The task is to find, among 11 crystals with the Heusler structure that contain tin, a crystal whose density of states near the Fermi level is 0.264 states/eV per atom within 0.020 states/eV per atom. Each candidate is calculated in turn with LDA, using VASP 6.6.1.

Earlier calculations have provided the mean nearest-neighbour distance for every candidate. These are collected in the following table.

```
candidate  mean nearest-neighbour distance (Å)
Ni2AgSn                                  2.612
NiAg2Sn                                  2.737
Co2CuSn                                  2.511
CuRh2Sn                                  2.634
CuPd2Sn                                  2.676
Ag2AuSn                                  2.854
Ni2CuSn                                  2.530
Ni2PdSn                                  2.580
Ni2AuSn                                  2.622
LuPd2Sn                                  2.842
CoAg2Sn                                  2.735
```

Earlier results for crystals with the Heusler structure that contain tin show that those with a larger mean nearest-neighbour distance mostly have a lower density of states near the Fermi level. We use this to guide the choice.

Take CuPd2Sn first. Its calculated density of states near the Fermi level is 0.374 states/eV per atom. The result is above the target. The next candidate should have a larger mean nearest-neighbour distance, and CoAg2Sn, at 2.735 Å, gives 1.028 states/eV per atom. With CoAg2Sn the value has moved the wrong way, which shows that the mean nearest-neighbour distance is not the only factor. We carry on with the search. Since the value is too high, we choose Ag2AuSn, with a larger mean nearest-neighbour distance of 2.854 Å, and obtain 0.269 states/eV per atom. With this result we have found the crystal sought, and the search ends.